A density of 7.103 g/cm³, to within 0.400 g/cm³, is wanted from among 12 crystals of space group I4/mmm. The density is worked out in VASP with optB88-vdW, one crystal at a time.

Below are the candidates and their already known mean atomic mass.

| candidate | mean atomic mass (u) |
|---|---|
| Co | 58.93 |
| Au | 196.97 |
| NiCu2 | 61.93 |
| PdPt2 | 165.53 |
| LaAu2B2 | 110.89 |
| Cu2Pd | 77.84 |
| NbGe2 | 79.39 |
| YRu2Si2 | 69.44 |
| PdBi2 | 174.79 |
| Cu | 63.55 |
| Ba3Zr2O7 | 58.87 |
| In | 114.82 |

Among crystals of space group I4/mmm, a higher mean atomic mass has mostly gone with a higher density in earlier results. The search uses this as a guide, within crystals of space group I4/mmm.

Starting with NbGe2, the result is 7.927 g/cm³. Too high. The next candidate should have a lower mean atomic mass, so YRu2Si2 (69.44 u) is tried. It gives 6.889 g/cm³. This crystal is the one sought. The search is complete after two runs.